At which share of Al replaced by B does the lattice parameter a of AlInSbP (P3m1) reach 4.32 Å, within 0.02 Å? I answered this with PET-OMat-S calculations in UPET. The only settings available for runs are 0, 33.3, 66.7 and 100 %.

First run: 100 %, result 3.93 Å. The next run uses 33.3 % and gives 4.19 Å. I chose it because the first run, made at the extreme setting, gave a result that was too low, so only settings on one side were left.

That step went the right way but not far enough, so I went further, to 0 %. It gives 4.31 Å. The target of 4.32 Å is met within the tolerance, and the search stops.